The task is to find, among 14 crystals that contain oxygen, one with a mean nearest-neighbour distance of 1.9502 Å to within 0.0100 Å. Candidates are calculated one by one with LDA+U in SIESTA 5.4.2.

The candidates and their known mean atomic masses are listed here.

```
candidate,structure,mean atomic mass (u)
BaTiPbO4,I4mm,65.2
Ca2ZrTiO6,P4/mmm,31.5
Ca3TiO5,I4/mcm,27.6
MnO,R-3m,35.5
TiO2,rutile,26.6
ZnO,rock salt,40.7
Ba3ZrHf2O9,Cmmm,66.9
Sr2ZrTiO6,I4/m,41.0
Li8TiSnO8,Amm2,19.4
TiSi2SnO8,Pmmm,29.2
TiPb3O5,I4/mcm,83.3
TiGeO4,Cmmm,30.7
TiGeO4,P-3m1,30.7
Ba2ZrTiO6,Fm-3m,51.0
```

For crystals that contain oxygen, earlier calculations indicate that the mean nearest-neighbour distance is mostly larger where the mean atomic mass is higher. The selection of candidates follows this trend.

ZnO is taken first. Its mean nearest-neighbour distance is 2.1041 Å. With the result above the target, TiO2 follows, having a mean atomic mass of 26.6 u, which is lower. Its result is 1.9505 Å. That result is within the tolerance, and this crystal is therefore the one sought.